The question here is at which biaxial strain in the (001) plane the mean nearest-neighbour distance of ZrHfTiNbO8 (I-4) reaches 1.982 Å, to within 0.001 Å. We answer it with SevenNet-l3i5 calculations in SevenNet. Only a fixed set of settings is available for the runs, namely 0, +1.2, +2.4 and +3.6 %.

A first run at 0 % returns 1.957 Å. The result so far is too low. Since stretching a crystal usually moves its atoms apart, the next setting should lie on the side that corrects this, so we ran +1.2 %, which gave 1.966 Å. Assuming the result changes linearly through the last two runs, the target lies at about +3.3 %. Using the nearest possible setting, +3.6 %, we obtain 1.982 Å. That is close enough to the target of 1.982 Å, and no further runs were needed. In total the search took three runs.

Here are the same runs again as a table, in the order in which they were made.

<table>
<tr><th>strain (%)</th><th>mean nearest-neighbour distance (Å)</th></tr>
<tr><td>0</td><td>1.957</td></tr>
<tr><td>1.2</td><td>1.966</td></tr>
<tr><td>3.6</td><td>1.982</td></tr>
</table>